Sought: the share of In replaced by Al that gives In3P2N (Pm) a Poisson's ratio of 0.3208 ± 0.0010. Method: MACE-MPA-0. Program: MACE. Calculations are available only at 33.3, 66.7, 83.3 and 100 %.

Starting at 100 %, the value obtained is 0.3054. Run 1 was placed at a boundary setting and returned a value below the target. All remaining candidates lie on one side of it. The next run, at 83.3 %, returned 0.3113. A straight line through the last two results puts the target near 56 %. At 66.7 %, the nearest setting available, the value is 0.3202. This satisfies the tolerance for the target value 0.3208, and the search ends after three runs.